**Step by step: choosing the strain along [110] under uniaxial stress for a wanted volume per atom in Cr2HgS4 (spinel)**

The task was to find the strain along [110] under uniaxial stress that brought the volume per atom of Cr2HgS4 (spinel) to 18.819 Å³, within 0.009 Å³. Each run was a PBEsol calculation done in SIESTA 5.4.2. We restricted ourselves to -3, -2, -1 and 0 %, because no calculations could be carried out at any other setting.

As a starting point we chose 0 %. The result was 18.881 Å³. We were too high at this stage. Since stretching a crystal usually gives it more volume, we moved to -2 %, on the side that should correct this. That run gave 18.757 Å³.

The last two runs defined a straight line, which met the target at about -1.0 %. We chose -1 % as the nearest setting, and it gave 18.823 Å³. The value lay within the tolerance, and the search was complete after three runs.